Here is the search for a formation energy of -1.1754 eV/atom, within 0.0300 eV/atom, among 11 crystals that contain aluminium. Each candidate was calculated in turn with MACE-MPA-0 in MACE.

I have listed the volume per atom for every candidate below, as known from earlier calculations.

```
candidate	structure	volume per atom (Å³)
Al3Pd2Pt2Ge	P1	14.8
AlIn3P4	Pmm2	25.0
Al3BN4	P-43m	9.5
Al2GaIn4BSb8	Cm	31.4
Al2CuRh	P4/mmm	13.3
AlBiSe3	R3c	25.7
CaAlCdSi2	P3m1	22.6
Al2GaAs3	I-4m2	23.5
Hf3Ti3Al2Ni	Amm2	17.9
Al2NiAg	R-3m	14.6
TaAlRu2	Heusler	14.8
```

The guide here was a trend from earlier results for crystals that contain aluminium, in which a larger volume per atom mostly comes with a higher formation energy.

First up was Al2NiAg, with a result of -0.2076 eV/atom. The value was above the target. Going to a smaller volume per atom meant Al3BN4, at 9.5 Å³, which gave -1.1821 eV/atom. Since this is within the tolerance, this crystal is the answer, found after two runs.